Goal: find the biaxial strain in the (001) plane at which AlB2N3 (Cm) has a minimum direct gap of 3.9 eV, within 0.1 eV. We use LDA calculations in Quantum ESPRESSO. Structure relaxation was done with rev-vdW-DF2 prior to the calculations listed here. Values are available at -2.4, -1.2, 0, +1.2 and +2.4 %. Other settings have no entries.

At 0 %, the first run gives 3.4 eV. Too low. A single run gives no direction, so we try -2.4 %. The result is 3.9 eV. This is close enough to 3.9 eV. The search is complete.